We seek, among 10 crystals of space group P-4m2, a crystal whose density is 6.01 g/cm³ to within 0.30 g/cm³. Each candidate is calculated in turn using PBEsol in the unnamed plane-wave code. The mean atomic mass is already known for each candidate:

```
candidate    mean atomic mass (u)
HfSi3O8                        33
VAl2Mo5                        73
HgPbSe2                       141
GeSnC2                         54
YScPt2Bi2                     157
Mn2Co3Ni3                      58
Pt2WMo5                       132
Al2O3                          20
La2GaNiSb4                    112
Mg2Co3Ni3C2                    43
```

Among crystals of space group P-4m2, a higher mean atomic mass mostly goes with a higher density, according to earlier results. The search uses this rule.

We begin with VAl2Mo5 and obtain 8.29 g/cm³. The value exceeds the target, so the choice moves to a lower mean atomic mass. Mg2Co3Ni3C2 (43 u) gives 6.72 g/cm³. From the last two results, a linear estimate gives a mean atomic mass of roughly 29 u. Among the candidates left, HfSi3O8 is nearest with 33 u. The result is 2.73 g/cm³. The search for a crystal with 6.01 g/cm³ ends without a match. The rule and the results so far place the required mean atomic mass between 33 u and 43 u. No untried candidate has mean atomic mass in this range. The closest of the computed values was that of Mg2Co3Ni3C2, namely 6.72 g/cm³.